Among 12 crystals of space group R3m that contain sulfur, a crystal with a Debye temperature of 287.3 K, to within 7.0 K, was sought. Candidates were calculated one after another with Stillinger-Weber, using LAMMPS 22 Jul 2025.

For all candidates, the mean atomic mass was available beforehand. The values are listed below.

<table>
<tr><th>candidate</th><th>mean atomic mass (u)</th></tr>
<tr><td>Zn5Te2Se2S</td><td>77.2</td></tr>
<tr><td>Cd2Hg3Se2S3</td><td>108.1</td></tr>
<tr><td>Cd8TeSe4S3</td><td>89.9</td></tr>
<tr><td>Zn4CdTeS4</td><td>63.0</td></tr>
<tr><td>Zn5TeSeS3</td><td>63.0</td></tr>
<tr><td>Zn3Cd2TeS4</td><td>67.7</td></tr>
<tr><td>Cd2Hg6Te6SeS</td><td>144.1</td></tr>
<tr><td>Cd5Te2Se2S</td><td>100.7</td></tr>
<tr><td>Zn4HgSe2S3</td><td>71.6</td></tr>
<tr><td>ZnCd3Se3S</td><td>83.9</td></tr>
<tr><td>Hg5Te2Se2S</td><td>144.8</td></tr>
<tr><td>Zn2TeS</td><td>72.6</td></tr>
</table>

Earlier results for crystals of space group R3m that contain sulfur showed that those with a higher mean atomic mass mostly had a lower Debye temperature, and this guided the choice of candidates.

For Cd2Hg6Te6SeS, the first candidate, the calculated Debye temperature was 159.4 K. Being too low, the result led to the choice of ZnCd3Se3S, a crystal with a lower mean atomic mass of 83.9 u, which yielded 278.1 K. A linear estimate based on the last two results gave a mean atomic mass of about 79.2 u. The candidate Zn5Te2Se2S, with 77.2 u, was closest and resulted in 299.1 K. After three runs, the search was closed without a result. The rule that guided it, applied to the values already obtained, called for a mean atomic mass between 77.2 u and 83.9 u. No candidate that remained untried fell within these bounds, and the nearest value found was 278.1 K, for ZnCd3Se3S.